Locating a target formation energy among crystals that contain niobium

Calculations with LDA in VASP, one candidate at a time, are to find which of 10 crystals that contain niobium has a formation energy of −1.1923 eV/atom within 0.1000 eV/atom. The following table gives, for each candidate, the mean nearest-neighbour distance obtained in earlier calculations.

```
candidate	mean nearest-neighbour distance (Å)
TaNbAlMo3 (Cmm2)	2.69
Zr3NbO8 (Pmm2)	2.06
SrCaNb2O6 (P4/mmm)	2.15
K2TaNbO6 (P4mm)	2.13
ZrNb2C (P6_3/mmc)	2.41
NbVGa6 (C2/m)	2.59
Nb4WCN4 (P3m1)	2.19
Zr2Nb4C3N3 (P3m1)	2.21
NbCuO3 (R-3c)	1.94
ZrNbC2 (P-3m1)	2.27
```

In crystals that contain niobium, as earlier results show, the formation energy mostly rises with the mean nearest-neighbour distance, being higher where the mean nearest-neighbour distance is larger, and the choice follows this. The first candidate is NbVGa6, with a formation energy of −0.2963 eV/atom. Since the result is too high, ZrNb2C is taken next, with its smaller mean nearest-neighbour distance of 2.41 Å. It gives −0.2804 eV/atom. The rule of thumb fails for ZrNb2C, whose result moved away from the target, so more than the mean nearest-neighbour distance is at work. The search goes on. Since the result lies above the target, the next candidate should have a smaller mean nearest-neighbour distance. The choice is ZrNbC2 (2.27 Å), giving −0.7411 eV/atom. Drawn through the last two results, a straight line meets the target at a mean nearest-neighbour distance of about 2.13 Å. Nearest among those left is K2TaNbO6, at 2.13 Å. It yields −2.9440 eV/atom. A straight line through the two latest results suggests a mean nearest-neighbour distance near 2.24 Å. The remaining crystal closest to it is Zr2Nb4C3N3 (2.21 Å), with a result of −1.1363 eV/atom. The result meets the target of −1.1923 eV/atom within the tolerance, so this is the crystal sought.